### Finding the biaxial strain in the (10-10) plane that gives Zn4CdS5 (R3m) a chosen density

At which biaxial strain in the (10-10) plane does the density of Zn4CdS5 (R3m) reach 4.27 g/cm³, within 0.01 g/cm³? Calculations with MACE-MPA-0 in MACE answer this. Calculations are available only at the following settings: -2.4, -1.2, 0, +1.2 and +2.4 %.

Our starting point is 0 %, which gives 4.16 g/cm³. The value so far is too low. Since stretching a crystal usually lowers its density, the next setting should lie on the side this indicates, so we try -1.2 %. It gives 4.21 g/cm³. A straight line through the last two runs reaches the target at about -2.6 %. The nearest available setting is -2.4 %, which gives 4.27 g/cm³. That is close enough to 4.27 g/cm³, and the search stops after three runs.